## Which biaxial strain in the (11-20) plane brings Zn2SeS (P3m1) to the wanted minimum direct gap?

We calculate the minimum direct gap of Zn2SeS (P3m1) with PBEsol in GPAW 26.7.0 at several values of the biaxial strain in the (11-20) plane, and stop when it reaches 1.146 eV within 0.020 eV. At present the workflow accepts just the settings 0, +1, +2 and +3 %.

We begin with a run at 0 %, which gives 1.414 eV.

At the outermost setting the first run gives a value that is too high. The remaining candidates all lie on one side, and the next run, with +1 %, gives 1.286 eV.

A linear estimate from the last two runs puts the target near +2.1 %. We run the nearest available setting, +2 %, and get 1.150 eV.

This is within the tolerance, so the search ends.

For reference, the table below gives each run described so far, in the order of execution.

| strain (%) | minimum direct gap (eV) |
|---|---|
| 0 | 1.414 |
| 1 | 1.286 |
| 2 | 1.150 |